### Which of the crystals that contain cadmium has the wanted bulk modulus

Which of 13 crystals that contain cadmium has a bulk modulus of 121.82 GPa, within 3.00 GPa? We calculated the bulk modulus one candidate at a time with SevenNet-l3i5 in SevenNet. From earlier calculations, the candidates have the following values of formation energy.

```
candidate           formation energy (eV/atom)
Mg2ZnCdO4 (Pm)                          −1.904
Sc2CdO4 (I-4)                           −2.589
LiDy4Cd2Re (R-3m)                       −0.082
Sr2Cd5Ag5 (P-6m2)                       −0.226
Mg2ZnCdSe4 (C2/m)                       −0.803
CdO (rock salt)                         −1.020
Mg2Zn5CdO8 (Pm)                         −1.659
ZnCdHg4Te3Se3 (Cm)                      −0.294
Zn2Cd2Se3S (Pm)                         −0.661
MgZnCdS3 (P3m1)                         −0.940
Cd2NiAuPb2 (F222)                       −0.012
YCd4AsO4 (P4/mmm)                       −1.264
ZnCdO2 (Pmc2_1)                         −1.213
```

Since crystals that contain cadmium with a higher formation energy have mostly shown a lower bulk modulus in earlier results, the candidates are chosen with this in mind.

The search began with Cd2NiAuPb2, with a result of 57.10 GPa. The result is under the target, so the next choice was Mg2Zn5CdO8, with its lower formation energy of −1.659 eV/atom. It gives 121.91 GPa. This lies within the tolerance around the target of 121.82 GPa, so this crystal is the one sought, found after two runs.